The band gap of Si3Ge3N8 (Pm) is to be brought to 2.91 eV, within 0.03 eV, by adjusting the biaxial strain in the (001) plane. Each setting is calculated with PBEsol+D3(BJ) using SIESTA 5.4.2. Each structure had first been relaxed with PBE. Calculations are available only at the following settings: -2.4, -1.2, 0, +1.2 and +2.4 %.

At 0 %, the first run yields 3.10 eV. Too high so far. To find out which way to move, a second run is made at -1.2 %, and it yields 3.24 eV. The last two runs, joined by a straight line, point to about +1.6 %. The nearest setting that can be used is +1.2 %, giving 2.92 eV. As this falls within the tolerance, the search is complete.